Which of 9 films that contain sulfur has an electron affinity of 5.324 eV, within 0.060 eV? We calculate the electron affinity for one candidate at a time, with PBEsol+D3(BJ) in SIESTA. We take the structures as relaxed with PBE.

For each candidate, earlier calculations provide the band gap. We list these values below.

```
candidate          crystal structure    film  band gap (eV)
ZnS(11-20)                       R3m   3.8 Å           3.51
Zn3Se2S(11-20)                  P3m1   8.0 Å           2.24
Mg2SeS(11-20)                    R3m   8.3 Å           2.94
LaSO(110)                       Cmce   8.1 Å           1.95
Zn5TeSeS3(100)                  Imm2   8.0 Å           1.65
BaAg2SnS4(001)                  I222  12.5 Å           0.95
MgZn3Se2S2(11-20)               P3m1   4.0 Å           3.23
In2SeS2(100)                      C2   4.9 Å           0.73
Zn3HgS4(010)                      Cm   7.9 Å           2.19
```

We draw on earlier results for films that contain sulfur. In these, a larger band gap mostly means a smaller electron affinity. That steers the choice. First we calculate LaSO(110). We get 1.624 eV. The result lies below the target. The next candidate needs a smaller band gap. We take In2SeS2(100) (0.73 eV) and get 5.292 eV. That matches the target of 5.324 eV, and we stop here after two runs.